# Screening films with (11-20) faces by ionisation energy

This search looked for an ionisation energy of 5.357 eV, within 0.020 eV, among 11 films with (11-20) faces. The ionisation energy was computed candidate by candidate with WC in PySCF 2.15.1. Before these calculations, the structures were relaxed with PBE.

The band gap of each candidate was known from earlier calculations and is listed below.

| candidate | crystal structure | film | band gap (eV) |
|---|---|---|---|
| Hg2TeSe(11-20) | P3m1 | 4.6 Å | 1.73 |
| InBP2(11-20) | P3m1 | 7.3 Å | 0.57 |
| AlInSbP(11-20) | P3m1 | 8.5 Å | 0.89 |
| InP(11-20) | wurtzite | 8.4 Å | 1.42 |
| CsKBr2(11-20) | R-3m | 7.4 Å | 3.53 |
| AlInP2(11-20) | – | 8 Å, P at the surface | 1.46 |
| Al5B5Sb2As8(11-20) | – | 9 Å, Sb at the surface | 0.38 |
| Al2In2SbP3(11-20) | – | 8 Å, Sb at the surface | 1.29 |
| AlBAs2(11-20) | – | 9 Å, As at the surface | 0.38 |
| Cd2TeSe(11-20) | P3m1 | 6.8 Å | 1.68 |
| Al5B5As8P2(11-20) | – | 9 Å, P at the surface | 0.34 |

For films with (11-20) faces, earlier results indicated that the ionisation energy was mostly higher when the band gap was larger. Candidates were picked on that basis.

1. The search began with AlInSbP(11-20), which gave 4.931 eV.
2. Too low. A larger band gap was sought, and Hg2TeSe(11-20), at 1.73 eV, gave 5.348 eV.

This crystal met the target, so the search stopped here.